Which of 8 crystals of space group I-42d has an elastic constant C44 of 26.58 GPa, within 3.00 GPa? The elastic constant C44 is calculated with PET-OMAD-S+D3(BJ) in UPET, one candidate at a time.

Table of volumes per atom for the candidates, taken from earlier calculations:

```
candidate  volume per atom (Å³)
MgGeN2                    11.54
MgSnN2                    13.65
Hf2SiN4                   11.90
InCuTe2                   28.64
Be2SeS                    15.01
ZnGeSb2                   27.06
Zr2SiN4                   12.20
GaAlSb2                   27.86
```

Earlier results for crystals of space group I-42d show that those with a larger volume per atom mostly have a lower elastic constant C44. Used this to choose the next candidate.

Started with GaAlSb2. Its elastic constant C44 comes out at 37.47 GPa.

Since the last result is too high, tried InCuTe2 (a larger volume per atom, 28.64 Å³) and got 25.82 GPa.

Match found: this is the crystal that was looked for. Search closed.